## Effect of strain along [111] under uniaxial stress on the transverse strain of WO3 (ReO3 type)

The strain along [111] under uniaxial stress at which WO3 (ReO3 type) attains a transverse strain of 0.430 %, within 0.090 %, is sought through calculations with PBE in Quantum ESPRESSO 7.5. Values exist only at -2.4, -1.2, +1.2 and +2.4 %, with no intermediate settings.

Run one, at +1.2 %, gives −0.439 %.

The result is too low, and because a crystal that is stretched in one direction usually shrinks across it, the correction points toward −1.2 %. The run there gives 0.443 %. As this lies within the tolerance, no further runs are needed. The search took two runs.